Searching crystals of space group Cm for a chosen minimum direct gap

Which of 8 crystals of space group Cm has a minimum direct gap of 1.642 eV, within 0.040 eV? The minimum direct gap is calculated with HSE06 in the unnamed code, one candidate at a time. Before these calculations, the structures had already been relaxed with PBE+D3(BJ). Each candidate comes with a known mean atomic mass:

| candidate | mean atomic mass (u) |
|---|---|
| WTeS | 114.5 |
| Sc2Bi2Te3Se3 | 112.8 |
| Al8Se7S | 50.0 |
| Bi2Sb2Te5Se | 137.8 |
| In3TeSeS | 97.2 |
| Ga8Se7S | 71.4 |
| In8Se7S | 94.0 |
| WMoSe3S | 91.5 |

The choice of candidates draws on a trend seen in crystals of space group Cm. There, a higher mean atomic mass mostly goes with a smaller minimum direct gap. We start with Sc2Bi2Te3Se3. The calculation gives 0.871 eV. This is below the target. A candidate with a lower mean atomic mass should help, and Ga8Se7S has one, at 71.4 u. Its result is 1.730 eV. This is above the target. A candidate with a higher mean atomic mass should help, and WMoSe3S has one, at 91.5 u. Its result is 1.657 eV. The result falls within the tolerance. This is the crystal the search set out to find.